This section searches 16 crystals that contain indium for one whose mean nearest-neighbour distance equals 2.545 Å, allowing a deviation of 0.030 Å. Each candidate is calculated separately in UPET with PET-OMat-S. Each candidate is listed below together with its mean atomic mass, which is already known.

```
candidate,structure,mean atomic mass (u)
AlInAg2Te4,I-4,108
In2GeS4,I-4m2,62
InBN2,R-3m,38
VInO4,Cmmm,38
GdInN2,R-3m,75
InGeSbS4,I-4m2,62
GaIn4Bi5,I-4m2,157
Sc2In3BN6,Cm,44
AlGaIn4As5P,Cm,80
YScGaInN4,P2/m,47
Sc5In2N7,I-4m2,39
InSe,I4/mmm,97
Ga2In2SbAs3,R3m,89
InNi3Cu3Sn,Pmm2,75
Sc5In2N7,I4/mmm,39
AlInCoNi,I4/mmm,65
```

In selecting candidates, use is made of the observation, based on earlier results for crystals that contain indium, that a higher mean atomic mass is mostly associated with a larger mean nearest-neighbour distance. As the first candidate, InBN2 is calculated, yielding a mean nearest-neighbour distance of 2.010 Å. The result is below the target, which points to a crystal with a higher mean atomic mass. For InSe, with a mean atomic mass of 97 u, the value obtained is 2.699 Å. The straight line defined by the last two results reaches the target at a mean atomic mass of approximately 84 u. The next calculation is therefore made for AlGaIn4As5P, whose mean atomic mass of 80 u is closest, and gives 2.561 Å. As this value is within the tolerance of the target, the search is concluded, and this crystal is the one sought.